Searching crystals of space group I4_1/a for a wanted elastic constant C13

Target: an elastic constant C13 of 133.4 GPa, within 4.0 GPa, among 15 crystals of space group I4_1/a. Each candidate is calculated separately with PET-OMAD-S in UPET. The table lists the mean nearest-neighbour distance of each candidate, known from previous calculations.

\begin{tabular}{lr}
\hline
candidate & mean nearest-neighbour distance (Å) \\
\hline
CaMoSe4 & 2.4334 \\
CaMoS4 & 2.3083 \\
BiPO4 & 1.7038 \\
LaAsO4 & 1.8615 \\
CaMoO4 & 1.8875 \\
BiSbO4 & 2.0000 \\
SnSiO4 & 1.7348 \\
ZrHfO4 & 2.0531 \\
WPbS4 & 2.3255 \\
SrMoO4 & 1.9079 \\
NiAu2O4 & 1.9080 \\
WPbO4 & 1.9300 \\
GeSnO4 & 1.8395 \\
ZrGeO4 & 1.8391 \\
BiAsO4 & 1.8516 \\
\hline
\end{tabular}

For crystals of space group I4_1/a, previous results show the elastic constant C13 is mostly lower where the mean nearest-neighbour distance is larger. We use this to pick the next candidate. First candidate: NiAu2O4. Its elastic constant C13 comes out at 99.4 GPa. That's too low, so next is a crystal with a smaller mean nearest-neighbour distance: SnSiO4, at 1.7348 Å. It gives 136.9 GPa. That matches the target of 133.4 GPa, and the search is done after two runs.